Finding a crystal with the wanted bulk modulus among crystals that contain hafnium

The question: which of 9 crystals that contain hafnium has a bulk modulus of 287 GPa, within 6 GPa? We calculate the bulk modulus with PET-OMat-S in UPET 0.3.1, one candidate at a time.

We start from known values. Earlier calculations give the following volumes per atom:

| candidate | volume per atom (Å³) |
|---|---|
| Hf2TaNb2C5 (C2/m) | 11.774 |
| HfTiSnN3 (I4mm) | 11.955 |
| HfVWC3 (P-3m1) | 10.643 |
| ScHfSn (P4/nmm) | 23.428 |
| HfCoPtSi2 (Cmme) | 14.627 |
| ZrHfTiCN2 (Amm2) | 11.495 |
| Hf4CdPt (C2/m) | 20.590 |
| HfGeO4 (Pmn2_1) | 11.224 |
| ZrHf2CN2 (Pm) | 12.128 |

Among crystals that contain hafnium, a larger volume per atom mostly goes with a lower bulk modulus, according to earlier results. That helps us pick the next candidate. Starting with ZrHfTiCN2, we get 238 GPa. The value is too low. Going to a smaller volume per atom, the next candidate is HfVWC3 at 10.643 Å³, giving 288 GPa. At 288 GPa, HfVWC3 reaches the target. The search needed two runs.